## Search over shear strain between [100] and [010] for a target mean nearest-neighbour distance of Zr2HfN3 (C2/m)

Target: mean nearest-neighbour distance of Zr2HfN3 (C2/m) equal to 2.231 Å (tolerance 0.002 Å). Varied: shear strain between [100] and [010]. Method: PET-OMat-S, UPET. No runs are provided outside the set 0, +2.25, +4.5 and +6.75 %.

The search starts at 0 %, which gives 2.263 Å. The search started at an end of the setting range. That run gave a value above the target, so the remaining candidates all lie on one side of it. +4.5 % is next and gives 2.243 Å.

Fitting a straight line to the last two results puts the target near +7.2 %. The run at +6.75 %, the closest available setting, gives 2.231 Å. The result matches 2.231 Å within the tolerance. The search ends after three runs.